Antimony-doped crystals: search for a set substitution energy

The aim was to find which of 12 antimony-doped crystals had a substitution energy of 1.488 eV, within 0.200 eV. The substitution energy was calculated with PET-OMat-S in UPET, one candidate at a time. The distance to the site's neighbours of each candidate was known from earlier calculations and is listed in the table below.

\begin{tabular}{lrrr}
\hline
candidate & crystal structure & defect & mean distance to neighbours (Å) \\
\hline
GeSnO4 & Pmn2\_1 & Sb-doped, cell of 24 atoms & 2.03 \\
ZrSiO4 & I4\_1/amd & Sb-doped, cell of 36 atoms & 1.88 \\
Se & P3\_121 & Sb-doped, cell of 27 atoms & 2.69 \\
MgCd2Hg2Te5 & I-4m2 & Sb-doped, cell of 30 atoms & 2.77 \\
Hf2MoSiC4 & P3m1 & Sb-doped, cell of 32 atoms & 2.21 \\
WMoN2 & Pmc2\_1 & Sb-doped, cell of 32 atoms & 2.37 \\
PtGeSe2S2 & – & Sb-doped, sheet, cell of 36 atoms & 2.66 \\
MnSiN2 & Pna2\_1 & Sb-doped, cell of 32 atoms & 2.01 \\
Pd & fcc & Sb-doped, cell of 27 atoms & 2.80 \\
Rb5CuSe3 & P-62m & Sb-doped, cell of 27 atoms & 2.57 \\
ThNi2Ge2 & I4/mmm & Sb-doped, +0.75\% biaxial strain in the (001) plane, cell of 25 atoms & 2.61 \\
Zr5Si3 & P6\_3/mcm & Sb-doped, cell of 48 atoms & 3.01 \\
\hline
\end{tabular}

For antimony-doped crystals, earlier results showed that the substitution energy was mostly lower where the distance to the site's neighbours was larger. The search made use of this.

The first candidate was Sb-doped WMoN2, with a substitution energy of 5.169 eV. Since the value was above the target, the search moved to a larger distance to the site's neighbours with Sb-doped Pd, at 2.80 Å, which gave -1.967 eV. The value lay below the target. Sb-doped Rb5CuSe3, with a smaller distance to the site's neighbours of 2.57 Å, was calculated next and gave 2.161 eV. A linear estimate from the last two results placed the target near a distance to the site's neighbours of 2.61 Å. The closest remaining candidate was Sb-doped ThNi2Ge2, at 2.61 Å, which gave 0.241 eV. The search ended without a match. From the results so far and the rule that guided the search, the wanted crystal was expected to have a distance to the site's neighbours between 2.57 Å and 2.61 Å, but none of the untried candidates fell in that range. The closest result was that of Sb-doped Rb5CuSe3, at 2.161 eV.